Which of 10 crystals of the Cu3Au type has an elastic constant C11 of 40.2 GPa, within 8.0 GPa? We calculated the elastic constant C11 with AM05 in SIESTA, one candidate at a time. The volume per atom of each candidate, known from earlier calculations, is listed in the following table.

| candidate | volume per atom (Å³) |
|---|---|
| NaPb3 | 29.3 |
| Ag3Au | 16.9 |
| Cu3Ag | 12.7 |
| Fe3Au | 12.8 |
| Ni3Au | 12.0 |
| NaSn3 | 26.0 |
| NaIn3 | 25.1 |
| NaCd3 | 21.9 |
| Co3Au | 12.0 |
| InAg3 | 18.1 |

For crystals of the Cu3Au type, earlier results indicate that the elastic constant C11 is mostly lower where the volume per atom is larger. The search made use of this relation. We began with NaCd3, for which the elastic constant C11 is 52.5 GPa. As the result exceeds the target, we turned to a crystal with a larger volume per atom, namely NaIn3 (25.1 Å³), which yields 45.5 GPa. As this value matches the target within the tolerance, the search ends with this crystal, after two runs in total.